The question here is at which strain along [001] under uniaxial stress the minimum direct gap of Zn5TeSe2S2 (I-4m2) reaches 1.46 eV, within 0.01 eV. We answer it with SCAN calculations in VASP 6.6.1. We started from structures that had been relaxed with PBEsol. The settings available for a run are 0, +1, +2 and +3 %, and nothing in between.

Our first setting is 0 %, which gives 1.62 eV. With the first run at the end of the range already too high, every remaining candidate lies on one side. The workflow picks +1 % and obtains 1.57 eV. A straight line through the last two runs reaches the target at about +3.2 %. The nearest available setting is +3 %, which gives 1.47 eV. That is close enough to 1.46 eV, and the search ends after three runs.

Here is the full list of runs described above, from first to last.

| strain (%) | minimum direct gap (eV) |
|---|---|
| 0 | 1.62 |
| 1 | 1.57 |
| 3 | 1.47 |